**Finding the biaxial strain in the (100) plane that gives SnO2 (rutile) a chosen volume per atom**

The volume per atom of SnO2 (rutile) is to reach 12.14 Å³ within 0.03 Å³. The biaxial strain in the (100) plane needed is found by calculations with rigid-ion Morse in LAMMPS. Of all settings, only -3, -1.5, 0, +1.5 and +3 % can be used for runs.

Starting at 0 %, the result is 11.97 Å³. Current value: too low. Because stretching a crystal usually gives it more volume, the search moves to +3 % and obtains 12.30 Å³. The last two runs, joined by a straight line, put the target near +1.5 %. At +1.5 %, the closest setting available: 12.13 Å³. That matches 12.14 Å³ within tolerance, and the search stops here, after three runs.